This section searches for the biaxial strain in the (010) plane at which TiSi (Cmmm) has a strain normal to the plane of -1.613 %, within 0.100 %. The runs use PBE in CP2K 2026.2. Results are available for -1, -0.5, +0.5 and +1 %, and nowhere in between.

A first calculation at -0.5 % yields 0.749 %. It is known that a crystal that is stretched in a plane usually gets thinner across it. With the current value too high, the next setting is +0.5 %, and it gives -0.753 %.

A linear estimate from the previous two runs gives about +1.07 %. Next comes +1 %, the nearest available setting, with -1.545 %. With the target of -1.613 % met within the tolerance, the search ends.